Our task is to find, among 13 crystals that contain silver, a crystal with a maximum zone-centre phonon frequency without LO shift of 552.6 cm⁻¹, within 10.0 cm⁻¹. Each candidate is calculated in turn with vdW-DF-cx, using SIESTA.

From earlier calculations we already know the mean nearest-neighbour distance of each candidate, as listed in the following table.

```
candidate    structure  mean nearest-neighbour distance (Å)
AgAsBr4           C2/m                               2.7119
Ag2O             Pn-3m                               2.0584
Co2Ag        CdI2 type                               2.4584
AgPt            P4/nmm                               2.7794
NaAg2      cubic Laves                               2.9509
AlAgSeS     I2_12_12_1                               2.3791
InCuAgRh          Pmmm                               2.7217
InNiCuAg          Pmmm                               2.6597
Al2CuAgO4        P-6m2                               1.9275
Ag3SI               R3                               2.6238
Ag3SCl              R3                               2.5390
AgAuPd2           C2/m                               2.8078
Ni2AgSn        Heusler                               2.6620
```

Among crystals that contain silver, a larger mean nearest-neighbour distance has mostly gone together with a lower maximum zone-centre phonon frequency without LO shift in earlier results. We use this trend to decide which candidate to try next.

The first candidate is AlAgSeS, and the calculation gives a maximum zone-centre phonon frequency without LO shift of 430.6 cm⁻¹. As the last result is too low, we pick Ag2O, whose mean nearest-neighbour distance of 2.0584 Å is smaller, and find 558.4 cm⁻¹. The result lies close enough to the target of 552.6 cm⁻¹, and this crystal is therefore the one sought.